**Crystals of space group P4/mmm that contain iodine: looking for a given band gap**

Out of 8 crystals of space group P4/mmm that contain iodine, we want one whose band gap comes to 1.519 eV, with a tolerance of 0.200 eV. The band gap is computed with PBE0@PBE in GPAW, one candidate after another. We did not relax the structures with the same method. They had already been relaxed with PBEsol. Before starting, here is the mean atomic mass of every candidate, taken as known.

```json
[
  {"candidate": "Ag2IBr", "mean atomic mass (u)": 105.6},
  {"candidate": "RbKIBr", "mean atomic mass (u)": 82.8},
  {"candidate": "Na2SnPbI6", "mean atomic mass (u)": 113.3},
  {"candidate": "Li2IBr", "mean atomic mass (u)": 55.2},
  {"candidate": "SrLi4Se2I2", "mean atomic mass (u)": 58.6},
  {"candidate": "TlPbI2Br", "mean atomic mass (u)": 149.1},
  {"candidate": "K2IF", "mean atomic mass (u)": 56.0},
  {"candidate": "K4HI3", "mean atomic mass (u)": 67.3}
]
```

Within crystals of space group P4/mmm that contain iodine, earlier results link the two properties. Crystals with a higher mean atomic mass mostly have a smaller band gap, and we pick the next candidate with this in mind.

First we calculate K4HI3 and get 4.943 eV.

Since the result is too high, the next candidate should have a higher mean atomic mass. We take Na2SnPbI6 (113.3 u) and get 1.570 eV.

With this result, the crystal we were after has been found.